## A wanted elastic constant C12 among crystals that contain ruthenium

Which of these 13 crystals that contain ruthenium has an elastic constant C12 of 102.82 GPa, within 4.00 GPa? I calculate the elastic constant C12 one candidate at a time, with MACE-MPA-0 in MACE.

The formation energy of every candidate is already known from earlier calculations. I list them here.

```
candidate   structure  formation energy (eV/atom)
TiAlNiRu         P4mm                     -0.6474
CoNi2RuSi8       R-3m                     -0.3933
Ba2HfRuO6       Fm-3m                     -2.7162
Co2Ru4WMo       P-6m2                      0.1179
Al6CoNiRu        P3m1                     -0.3607
Ta2Al5Ru       P4/mmm                     -0.2370
Fe2NiRu        P4/mmm                      0.1174
SrCaRu2O6       Fm-3m                     -1.8438
AlCoRuSn         P4mm                     -0.2621
TiRu2BiO6          R3                     -1.5372
RuMoSiC          P3m1                     -0.0863
CoNiRu2          P3m1                      0.1239
PtRu5           P-3m1                      0.0879
```

For crystals that contain ruthenium, I know from earlier results that the elastic constant C12 is mostly higher when the formation energy is higher. I pick candidates accordingly. First candidate: TiRu2BiO6. Result: 163.07 GPa. The result is above the target, so the next pick has a lower formation energy. That is Ba2HfRuO6, with -2.7162 eV/atom, and it gives 105.00 GPa. That matches 102.82 GPa, so the search ends here.